# Matching a prescribed band gap within a set of crystals of space group P2 that contain oxygen

Among 14 crystals of space group P2 that contain oxygen, the aim is to find one with a band gap of 3.062 eV, within 0.200 eV, calculating one candidate at a time with SCAN in VASP 6.6.1. Prior to the calculations reported here, each structure was relaxed with PBEsol.

Each candidate's mean atomic mass is known in advance, as the following table shows.

| candidate | mean atomic mass (u) |
|---|---|
| Sc2TaNbO8 | 41.0 |
| SiGeSnO6 | 35.0 |
| Zr2TiSi3O12 | 28.1 |
| Y2TaNbO8 | 48.3 |
| Hf2TiTaO8 | 59.5 |
| YScTaNbO8 | 44.6 |
| HfGe3O8 | 43.7 |
| HfTi3O8 | 37.5 |
| HfSiGeO6 | 41.7 |
| ZrHfTi2O8 | 41.1 |
| Zr3HfO8 | 48.3 |
| Hf2TiNbO8 | 52.1 |
| Hf2TiVO8 | 48.6 |
| HfSn3O8 | 55.2 |

As earlier results for crystals of space group P2 that contain oxygen show, those with a higher mean atomic mass tend to have a smaller band gap, which serves as a guide in choosing candidates.

For Hf2TiNbO8, the first candidate, the band gap comes out as 0.000 eV. Next comes SiGeSnO6, chosen for its lower mean atomic mass of 35.0 u because the last result was too low, and it yields 3.445 eV. The last two results, joined by a straight line, point to a mean atomic mass of about 36.9 u. With 37.5 u, HfTi3O8 comes closest of the remaining candidates. Its result is 3.148 eV. Since the result is close enough to the target of 3.062 eV, this is the crystal sought, found after three runs.